We search 17 films that contain aluminium for one with an ionisation energy of 4.705 eV to within 0.100 eV, running PBE calculations in VASP one candidate at a time.

Here is the mean nearest-neighbour distance of each candidate, as found in earlier calculations.

```
candidate         crystal structure                     film  mean nearest-neighbour distance (Å)
AlInO3(11-20)                   R3c                    7.8 Å                                1.914
Sc2AlN3(001)                   C2/m                    5.9 Å                                1.966
Al4SbAs2P(11-20)                R3m                    6.1 Å                                2.454
Sc2Al3GaN6(100)                C2/m                   13.6 Å                                2.027
Al3GaO6(100)                      –  12 Å, Ga at the surface                                1.810
Al2InSb3(11-20)                P3m1                    9.0 Å                                2.714
AlGaSbP(11-20)                  R3m                    4.2 Å                                2.403
Al3GaSb4(11-20)                 R3m                    4.4 Å                                2.644
AlGaInAs3(11-20)               P3m1                    4.2 Å                                2.464
InAlSb2(11-20)                  R3m                    9.1 Å                                2.733
Al2Ga3As3P2(100)               Imm2                    6.0 Å                                2.403
YAlO3(11-20)                   R-3c                    5.3 Å                                1.928
LuAlO3(11-20)                   R3c                   10.5 Å                                1.927
KAlMo2O8(10-10)               P-3m1                    9.7 Å                                1.823
Al4GaAs2P3(100)                Imm2                    7.9 Å                                2.373
Al2SeS(100)                  Pmn2_1                    9.4 Å                                2.309
Al3AsP2(100)                 Pmn2_1                    9.9 Å                                2.374
```

In earlier results for films that contain aluminium, mean nearest-neighbour distance and ionisation energy mostly move in opposite directions: a larger mean nearest-neighbour distance tends to mean a lower ionisation energy.

The first candidate is AlGaSbP(11-20), with an ionisation energy of 5.389 eV. That is too high, so the next candidate should have a larger mean nearest-neighbour distance: Al3GaSb4(11-20), with 2.644 Å. It gives 5.050 eV. With the result above the target, the next choice is InAlSb2(11-20), which has a larger mean nearest-neighbour distance of 2.733 Å. Its result is 4.743 eV. With this result within the tolerance, we have found our crystal after three runs in total.